### Looking for the pressure that gives CoCuAu (P3m1) the wanted mean nearest-neighbour distance

Looking for the pressure that puts the mean nearest-neighbour distance of CoCuAu (P3m1) at 2.5449 Å to within 0.0020 Å, using PET-OMat-S calculations in UPET. The available settings are limited to 0, 2.5, 5, 7.5 and 10 GPa, and the answer must be sought among these.

The first run, at 0 GPa, gives 2.5825 Å. With the value too high and knowing that pressure usually brings the atoms closer together, we step over to 2.5 GPa. That run gives 2.5688 Å. Going by a linear estimate, about 6.9 GPa. The nearest setting is 7.5 GPa, giving 2.5446 Å. That is within the tolerance, so the search stops here after three runs.